Which of 15 crystals that contain zinc has a volume per atom of 35.86 Å³, within 0.90 Å³? We answer this by calculating candidates one by one with PET-OMat-S in UPET. For each candidate, the mean atomic mass is known in advance, as listed here.

| candidate | mean atomic mass (u) |
|---|---|
| ZnAg3 (Cmmm) | 97.2 |
| ZnHgBiBr (P3m1) | 138.7 |
| Mg2ZnCdTe4 (Pm) | 92.1 |
| Zn2Ge2AsP3 (C2) | 55.5 |
| ZnCd3PbTe4Se (C222) | 119.9 |
| Zn2Cd3TeSe4 (Cm) | 91.1 |
| MnZn2NiTe4 (Pmm2) | 94.3 |
| ZnGeH6 (Imma) | 18.0 |
| Zn2GeSnN4 (Pc) | 47.3 |
| ZnNiAuRh (F-43m) | 106.0 |
| MgZn3S4 (P-43m) | 43.6 |
| Mg2ZnAs2 (I4/mmm) | 52.8 |
| MgZn3CdS5 (R3m) | 49.3 |
| YZnPb (Imma) | 120.5 |
| K6ZnSe4 (P6_3mc) | 56.0 |

Since earlier results for crystals that contain zinc show that a higher mean atomic mass mostly goes with a larger volume per atom, this trend serves as a guide in the search.

1. The first candidate is MgZn3S4, and its volume per atom comes out as 20.92 Å³.
2. The result is too low. Following the rule of thumb, we pick ZnNiAuRh, which has a higher mean atomic mass of 106.0 u, and obtain 14.07 Å³.
3. With ZnNiAuRh the result moved away from the target, so the mean atomic mass does not account for everything. Being below the target, this points to a higher mean atomic mass, so we try ZnHgBiBr at 138.7 u. It yields 35.45 Å³.

This crystal is the one we were looking for, found after three runs.